This search looks among 14 crystals of space group R-3m for one whose mean nearest-neighbour distance equals 2.1311 Å, within 0.0300 Å. Candidates are calculated one after the other with PBEsol in the unnamed code.

Each candidate's mean atomic mass is already known. The table below lists these values.

\begin{tabular}{lr}
\hline
candidate & mean atomic mass (u) \\
\hline
Cs2Ge2O3 & 65.6 \\
ZrAg & 99.5 \\
LaHfN2 & 86.4 \\
Ag6Au7 & 155.8 \\
Zr3Mo2 & 93.1 \\
Hf2Al3Ir & 105.0 \\
TiWC2 & 63.9 \\
NiPdO2 & 49.3 \\
CsCd4As3 & 100.9 \\
Sc2AlGa3 & 54.3 \\
Nb5CN4 & 53.3 \\
Zr4GeO10 & 39.8 \\
SrMnF6 & 32.1 \\
YAuO2 & 79.5 \\
\hline
\end{tabular}

Earlier results for crystals of space group R-3m show that those with a higher mean atomic mass mostly have a larger mean nearest-neighbour distance. The next candidate is chosen with this in mind. The first calculation is for Sc2AlGa3. Its mean nearest-neighbour distance comes out as 2.7519 Å. To bring the value down, the next candidate should have a lower mean atomic mass. The choice is SrMnF6, at 32.1 u, which gives 1.9140 Å. The last two results, joined by a straight line, meet the target at a mean atomic mass of about 37.9 u. Of the remaining crystals, Zr4GeO10 (39.8 u) is closest. It gives 2.1302 Å. This crystal is the one that was looked for, so the search ends here.